**Search over pressure for a target mean nearest-neighbour distance of Rb5PI2 (P4/mmm)**

Task: find the pressure at which Rb5PI2 (P4/mmm) has a mean nearest-neighbour distance of 3.400 Å ± 0.007 Å, using PBE+D3 in SIESTA. Runs can be done only at 0, 0.5, 1 and 2 GPa.

The run at 0.5 GPa comes first and returns 3.489 Å.

So far the result is too high, and pressure usually brings the atoms closer together. The search therefore moves to 2 GPa and obtains 3.398 Å.

That meets the target 3.400 Å within the tolerance. Search complete after two runs.

Interpolation between runs puts the exact value of 3.400 Å at about 1.967 GPa.